We search 13 lead-doped crystals for one with a change in volume per atom of 1.78 % within 0.30 %, calculating change in volume per atom with r2SCAN+rVV10 in the unnamed code for one candidate at a time.

For each candidate, the distance to the site's neighbours is available from earlier calculations and is given in the table below.

| candidate | crystal structure | defect | mean distance to neighbours (Å) |
|---|---|---|---|
| GaInCu2Te4 | I-4 | Pb-doped, cell of 32 atoms | 2.9727 |
| Ga2In5As5P2 | R3m | Pb-doped, cell of 56 atoms | 2.6851 |
| ScGa2InO6 | P-3m1 | Pb-doped, cell of 30 atoms | 2.1886 |
| LiH | rock salt | Pb-doped, cell of 54 atoms | 2.3128 |
| KSbO3 | R-3 | Pb-doped, cell of 40 atoms | 2.7103 |
| NaTiO2 | R3m | Pb-doped, cell of 28 atoms | 2.4116 |
| Ba3MoO6 | C2/m | Pb-doped, cell of 40 atoms | 2.4945 |
| Ga2SnI6 | R3 | Pb-doped, cell of 36 atoms | 3.2606 |
| GaCd2AgTe4 | I-42m | Pb-doped, cell of 32 atoms | 2.9763 |
| Sc2O3 | C2/m | Pb-doped, cell of 30 atoms | 2.3094 |
| Sb2Te2Se | R-3m | Pb-doped, cell of 35 atoms | 3.1096 |
| AlBN2 | Pmc2_1 | Pb-doped, cell of 32 atoms | 2.1739 |
| GaTlSeS | P-6m2 | Pb-doped, cell of 32 atoms | 2.9517 |

Previous results for lead-doped crystals establish a tendency for the change in volume per atom to be smaller where the distance to the site's neighbours is larger. The search makes use of this.

Starting with Pb-doped Sb2Te2Se, the change in volume per atom is -0.02 %.

The last value lies below the target. Moving to a smaller distance to the site's neighbours, Pb-doped GaTlSeS (2.9517 Å) is calculated, and 1.95 % is obtained.

This is the crystal that was sought, and the search ends.